Screening of crystals of three elements for a target mean nearest-neighbour distance

Target: a mean nearest-neighbour distance of 2.458 Å, within 0.030 Å. Candidates: 13 crystals of three elements. Method: SCAN+rVV10 in VASP, one candidate per run.

The mean atomic mass of each candidate is already known and is listed below.

```
candidate,structure,mean atomic mass (u)
Mo3As2P,P-62c,78.1
ZrHfN2,R-3m,74.4
Ti5NbC3,P31m,40.9
In2Ge2O7,C2/m,44.3
In4Bi3As,P-43m,145.1
LaVO4,I4_1/amd,42.3
ScIn3N4,P-43m,55.7
Hg2SeS,P-4m2,128.1
Ag2MoO4,spinel,53.7
HfVF6,Fm-3m,42.9
TiTa2N,P4/nmm,105.9
CaHF,P-43m,20.0
Ag2WO4,spinel,66.2
```

Among crystals of three elements, a higher mean atomic mass has mostly been found together with a larger mean nearest-neighbour distance in earlier results. This trend is used to select candidates.

In2Ge2O7 is calculated first and gives 1.814 Å. Too low. Moving to a higher mean atomic mass, the next run is Hg2SeS (mean atomic mass 128.1 u), with a result of 2.583 Å. Fitting a straight line to the last two points, the target corresponds to a mean atomic mass near 114.5 u. TiTa2N, at 105.9 u, is the nearest candidate left and yields 2.214 Å. The search ends without a match. Based on the results so far and the selection rule, the wanted crystal should have a mean atomic mass between 105.9 u and 128.1 u, but none of the remaining candidates falls in that range. The closest result was that of Hg2SeS, at 2.583 Å.